### Finding the pressure that gives MgTi2O5 (Cmcm) the wanted mean nearest-neighbour distance

I want to know at what pressure the mean nearest-neighbour distance of MgTi2O5 (Cmcm) comes to 1.8727 Å, within 0.0010 Å, and I determine this from PBEsol calculations run in VASP. For this check, calculations are possible at 0, 3, 6 and 9 GPa only, and I cannot add intermediate settings.

The first run, at 0 GPa, gives 1.8874 Å.

It is known that pressure usually brings the atoms closer together. The value I have is too high, so I stepped to 6 GPa on the appropriate side and obtained 1.8723 Å.

The result is within tolerance of the target, so no further runs are needed. Total: two runs.